The transverse speed of sound of 12 crystals of space group R3m is calculated one by one with PBEsol in Quantum ESPRESSO 7.5 until one comes to 4.79 km/s within 0.10 km/s.

The table lists the mean nearest-neighbour distance of every candidate, taken from earlier calculations.

```
candidate    mean nearest-neighbour distance (Å)
Si3Ge                                       2.36
GaAlN2                                      1.91
Zn3CdSeS3                                   2.37
CsKPt4Se6                                   2.61
ZnHgTeSe                                    2.61
MgCdO2                                      2.02
Al3In2As3P2                                 2.44
CsBrO3                                      1.99
CsRbBr2O6                                   1.97
AlBAs2                                      2.18
AlBAsN                                      1.79
MgAlInO4                                    1.94
```

Among crystals of space group R3m, a larger mean nearest-neighbour distance has mostly gone with a lower transverse speed of sound in earlier results. The choice of the next candidate relies on this, within crystals of space group R3m only.

The first candidate is MgAlInO4, with a transverse speed of sound of 3.70 km/s.

This is too low, so a crystal with a smaller mean nearest-neighbour distance is next: AlBAsN, with 1.79 Å. It gives 4.94 km/s.

The next candidate, GaAlN2, has a larger mean nearest-neighbour distance of 1.91 Å and gives 4.85 km/s.

This matches the target of 4.79 km/s within the tolerance, so the crystal is the one looked for.